Out of 13 crystals that contain phosphorus, which one has a transverse speed of sound of 3.028 km/s, within 0.070 km/s? We calculate transverse speed of sound one candidate at a time with PET-MAD-S 1.6 in UPET. For each candidate, the volume per atom is already known from earlier calculations, as shown in the table.

| candidate | volume per atom (Å³) |
|---|---|
| AlGa3Sb2P2 (P3m1) | 24.5 |
| In3AsPN (P3m1) | 22.9 |
| Ga5InP6 (P3m1) | 21.1 |
| YSc2InP4 (I4/mmm) | 20.6 |
| B4SbAsP2 (Pmm2) | 13.6 |
| Ca6AsPN2 (Pmn2_1) | 21.1 |
| Al4AsP3 (P-4m2) | 21.1 |
| AlIn4As2P3 (R3m) | 25.7 |
| In2AsP (Pm) | 27.0 |
| Ca2Li2AsP (Pmm2) | 20.6 |
| Ga3In2P5 (R3m) | 22.4 |
| Ta3NbP4 (C2) | 15.8 |
| AlInSbP (Cm) | 27.2 |

For crystals that contain phosphorus, a larger volume per atom has mostly gone with a lower transverse speed of sound in earlier results, so that's a useful guide here. Our first calculation is for Ga5InP6, and it gives 3.263 km/s. Since the result is above the target, we pick In3AsPN with its larger volume per atom of 22.9 Å³. That gives 2.341 km/s. Since the result is below the target, we pick Ga3In2P5 with its smaller volume per atom of 22.4 Å³. That gives 3.044 km/s. This one meets the target of 3.028 km/s within the tolerance, which makes it the crystal we were after.